Searching crystals of four elements for a wanted formation energy

This entry follows a search through 9 crystals of four elements for a formation energy of -0.31 eV/atom, within 0.06 eV/atom. Each candidate is calculated in turn with PBEsol, using the unnamed code. The mean atomic mass is already known for every candidate and is listed below.

```
candidate   structure  mean atomic mass (u)
GaCuC2O6          R-3                    25
La2GaAg3O6       C2/m                    64
Zn2CdSeS2      Cmc2_1                    64
La2YH6F3         R-3m                    36
Y3Mg3CuAg2       Amm2                    69
GaInSbN           R3m                    80
Cu2GeSe2S        Imm2                    65
TiVWC          P6_3mc                    74
ZrPdSi2Ge2         C2                    67
```

Among crystals of four elements, a higher mean atomic mass has mostly gone with a higher formation energy in earlier results, and the search uses that as a guide.

The search begins with GaInSbN, at 0.11 eV/atom. The result is above the target, so the next candidate should have a lower mean atomic mass. Y3Mg3CuAg2, with 69 u, comes out at -0.08 eV/atom. Too high. We move to a lower mean atomic mass and try La2GaAg3O6 (64 u), which gives -1.80 eV/atom. Going by a linear estimate through the last two results, the target needs a mean atomic mass of about 68 u. Next is ZrPdSi2Ge2, closest at 67 u, which gives -0.30 eV/atom. That matches the target of -0.31 eV/atom, so the search ends here.